Here is our question. At which biaxial strain in the (0001) plane does the minimum direct gap of Cd2TeSe (P3m1) reach 0.255 eV, within 0.005 eV? We answer it with PBE calculations in GPAW. Only the following settings can be chosen for a run: -1.5, 0, +1.5 and +3 %.

Our starting point is 0 %. There the calculation gives 0.198 eV. The target is higher than this. With only one run, the direction is unknown. So we also calculate at +1.5 %, which yields 0.227 eV. Draw a straight line through the last two runs. It reaches the target at about +2.9 %. The nearest available setting is +3 %, which gives 0.253 eV. That is what we wanted. The target of 0.255 eV is reached within the tolerance, and the search ends after three runs.